The share of Al replaced by Ga is sought at which AlInO3 (R3c) has a lattice parameter a of 5.201 Å, within 0.006 Å, using calculations with PBE in the unnamed code. Calculations are available only at 0, 25, 50, 75 and 100 %.

The search starts at 50 %, which gives 5.260 Å. With the value too high and only one run so far, a second run at 75 % is needed. It yields 5.291 Å. A straight line through the last two runs reaches the target at about 2 %. The nearest available setting, 0 %, gives 5.197 Å. With this value inside the tolerance, no further runs are needed.